Tuning the strain normal to the plane of LaP (rock salt) by biaxial strain in the (001) plane

The question is at which biaxial strain in the (001) plane the strain normal to the plane of LaP (rock salt) comes to 0.576 % to within 0.080 %. It is answered by calculations with PBE in Quantum ESPRESSO. No setting other than -2.4, -1.2, +1.2 and +2.4 % can be used in the runs.

The first run is made at -2.4 % and gives 0.829 %. At this stage the result is too high, and a crystal that is stretched in a plane usually gets thinner across it. Setting +1.2 % is therefore run next. It gives -0.405 %.

A straight line through the last two runs reaches the target at about -1.7 %. The nearest available setting is -1.2 %, which gives 0.413 %. The target of 0.576 % falls between the results for -2.4 % and -1.2 %, which are neighbouring settings, and no available setting lies between them. Both results miss the tolerance. The better of the two is -1.2 %, with 0.413 %, and a straight-line estimate puts the target at about -1.7 %.